Using LDA in GPAW, I went through 11 crystals that contain tin one at a time to find one with a band gap of 0.446 eV, allowing 0.100 eV. The geometries came from an earlier relaxation with r2SCAN. Each candidate's mean atomic mass was known in advance and is given here.

\begin{tabular}{lrr}
\hline
candidate & structure & mean atomic mass (u) \\
\hline
Hf2SiSnO8 & Pm & 52.65 \\
ZrSnO4 & C2 & 45.66 \\
Pt2WSnS8 & C2/m & 79.10 \\
CdAg2SnSe4 & Aem2 & 95.34 \\
ZnSnN2 & R3m & 53.03 \\
TiPt2SnS8 & C2/m & 67.77 \\
KSnAs & P6\_3mc & 77.58 \\
Rb2SnCl6 & Fm-3m & 55.82 \\
Si2Ge2SnC & P3m1 & 55.36 \\
Au2HgSnTe2S2 & Fmm2 & 129.07 \\
Hf3SnO8 & Cmmm & 65.18 \\
\hline
\end{tabular}

I relied on a trend seen in earlier results for crystals that contain tin: a higher mean atomic mass mostly came with a smaller band gap.

My first pick was CdAg2SnSe4, with a result of 0.000 eV.

That was too low, so I took a crystal with a lower mean atomic mass next: Pt2WSnS8, with a mean atomic mass of 79.10 u. It gave 0.000 eV.

Since the value was too low, I went for TiPt2SnS8, with a lower mean atomic mass of 67.77 u. It came out at 0.225 eV.

Joining the last two results with a straight line gave about 56.64 u for the mean atomic mass needed. I picked Rb2SnCl6 (55.82 u), the nearest one left, and got 2.311 eV.

A straight line through the last two results put the target at a mean atomic mass of about 66.50 u. Of the crystals left, Hf3SnO8 came nearest (65.18 u), and it gave 1.982 eV.

No untried candidate had a mean atomic mass between 65.18 u and 67.77 u, which is where the results and the search rule placed the crystal we were after. I closed the search at that point. The closest value came from TiPt2SnS8, at 0.225 eV.